Calculations with MACE 0.3.16, using MACE-MPA-0, are performed candidate by candidate in order to find which of 13 crystals that contain antimony has a transverse speed of sound of 2.81 km/s, within 0.05 km/s.

Previous calculations provide the mean nearest-neighbour distance for all of the candidates. These values are given below.

| candidate | mean nearest-neighbour distance (Å) |
|---|---|
| Ba2SbPO6 (Fm-3m) | 2.0661 |
| AlGaIn2Sb4 (P3m1) | 2.7431 |
| Ga5SbP4 (I-4) | 2.4141 |
| ZnCdSb2O7 (Imma) | 2.0404 |
| AlGa2SbN2 (P3m1) | 2.0899 |
| Sr4Sb2O (I4/mmm) | 2.8616 |
| InB4Sb4P (I-4) | 2.2026 |
| GaIn5SbAs5 (Cm) | 2.6394 |
| InNi2AgSb (P3m1) | 2.6188 |
| Cs2AuSbI6 (P4/mmm) | 3.2392 |
| Al12BiSb4AsP6 (Cm) | 2.4465 |
| TaNbSb2 (Imm2) | 2.8054 |
| NbGa2SbO8 (Cm) | 1.9223 |

Among crystals that contain antimony, a larger mean nearest-neighbour distance has generally gone together with a lower transverse speed of sound in earlier results. The search makes use of this. We begin with GaIn5SbAs5, which gives 2.04 km/s. Being too low, the result points towards a smaller mean nearest-neighbour distance. The choice falls on InB4Sb4P (2.2026 Å), which gives 2.36 km/s. To raise the result, a candidate with a smaller mean nearest-neighbour distance is needed, and NbGa2SbO8 (1.9223 Å) is calculated next, giving 3.28 km/s. A straight line through the last two results puts the target at a mean nearest-neighbour distance of about 2.0655 Å. Of the remaining candidates, Ba2SbPO6 comes nearest (2.0661 Å), and it gives 2.78 km/s. The result agrees with the target of 2.81 km/s to within the tolerance, so this crystal is the one required.